To find the strain along [001] under uniaxial stress at which ErS (rock salt) attains a volume per atom of 21.83 Å³, within 0.03 Å³, we performed a series of PBE calculations with VASP. Since runs are possible only at -1.2, 0, +1.2 and +2.4 %, the answer is restricted to these values.

The first calculation, at 0 %, gives 21.60 Å³. It is known that stretching a crystal usually gives it more volume. As the current result was too low, this pointed to +1.2 % as the next setting, and the run there gave 21.83 Å³. This is close enough to the target of 21.83 Å³ to fall within the tolerance, which ended the search.